Which of 9 crystals that contain potassium has a transverse speed of sound of 2.235 km/s, within 0.040 km/s? We calculate the transverse speed of sound for one candidate at a time with PBE+D3(BJ) in CP2K.

Previous calculations provide the volume per atom of each candidate. The table lists them.

```
candidate         structure  volume per atom (Å³)
K3LiI4                Pm-3m                  39.6
RbKSn2O3               R-3m                  22.7
Cs5KTe2H2            I4/mmm                  39.2
KBiO2                  R-3m                  17.7
KBiO3      cubic perovskite                  15.8
K2AlInTe4             I-42m                  32.4
K2BaS2                P-3m1                  32.5
KCl               rock salt                  31.0
KLi3I4                Pm-3m                  31.1
```

For crystals that contain potassium, earlier results link a larger volume per atom to a lower transverse speed of sound in most cases. The choice of candidates follows this rule.

Starting with Cs5KTe2H2, we get 1.585 km/s. Since the value is below the target, the next choice is KCl, whose volume per atom is smaller at 31.0 Å³. The result is 2.251 km/s. This crystal is the one that was looked for, and the search ends.